Wanted is the biaxial strain in the (0001) plane at which the lattice thermal conductivity at 300 K of Al2BP3 (P3m1) comes to 35.81 W/(m K), give or take 0.50 W/(m K). The answer comes from calculations with PET-OMat-S in UPET 0.3.1. Runs are possible only at -2.4, -1.6, -0.8 and 0 %.

At -0.8 %, the first calculation gives 32.64 W/(m K). This is too low. One run does not show which way to go, so a second run follows at -1.6 %. It gives 35.73 W/(m K). This is within the tolerance of the target. The search ends with two runs in total.